**The bulk modulus of crystals with the spinel structure that contain oxygen: selecting a candidate with a desired value**

The search covers 15 crystals with the spinel structure that contain oxygen, of which one with a bulk modulus of 147.8 GPa, to within 4.0 GPa, is required. Each candidate is calculated individually with PBEsol in VASP 6.6.1. Earlier calculations provide the mean nearest-neighbour distance for every candidate, as given in the following table.

| candidate | mean nearest-neighbour distance (Å) |
|---|---|
| MgAl2O4 | 1.9262 |
| ZnGa2O4 | 1.9799 |
| MgIn2O4 | 2.0744 |
| HfZn2O4 | 2.0026 |
| SiSn2O4 | 1.9000 |
| Mg2SnO4 | 2.0056 |
| Sc2CdO4 | 2.1245 |
| Mg2SiO4 | 1.7847 |
| MgCr2O4 | 1.9791 |
| Ag2WO4 | 1.9834 |
| CdAl2O4 | 1.9676 |
| MgGa2O4 | 1.9809 |
| Rb2MoO4 | 2.0832 |
| ZnIn2O4 | 2.0684 |
| ZnAl2O4 | 1.9221 |

The choice is guided by a trend in earlier results for crystals with the spinel structure that contain oxygen: those with a larger mean nearest-neighbour distance mostly show a lower bulk modulus.

The search begins with HfZn2O4, whose bulk modulus is calculated to be 172.5 GPa. To lower the result, the search moves to a larger mean nearest-neighbour distance, selecting MgIn2O4 (2.0744 Å). The value obtained is 141.8 GPa. On a linear estimate, the target should be met at a mean nearest-neighbour distance near 2.0604 Å. ZnIn2O4, with a mean nearest-neighbour distance of 2.0684 Å, is the nearest of the remaining crystals and gives 150.0 GPa. The result matches the target of 147.8 GPa, so this crystal is the one sought.